To find which of 10 crystals of space group P6_3mc reaches an effective hole mass of 1.40 mₑ within 0.04 mₑ, calculations with PBE in CP2K 2026.2 are made candidate by candidate.

Values of the band gap for all candidates are available from earlier calculations and appear below.

```
candidate  band gap (eV)
Al2InN3            1.211
Al2BN3             4.397
TaInC2             0.673
Ga2InN3            0.472
ScAl2N3            3.213
MnZn4S5            0.674
ZnS                1.986
CaHClO             5.198
VInC2              0.530
Al2GaN3            3.074
```

For crystals of space group P6_3mc, earlier results indicate that the effective hole mass is mostly larger where the band gap is larger. The search uses this as a guide.

First comes Al2BN3, with an effective hole mass of 0.76 mₑ.

Too low a result calls for a larger band gap, and CaHClO, with 5.198 eV, gives 1.41 mₑ.

The crystal thus meets the target within the tolerance, and the search ended.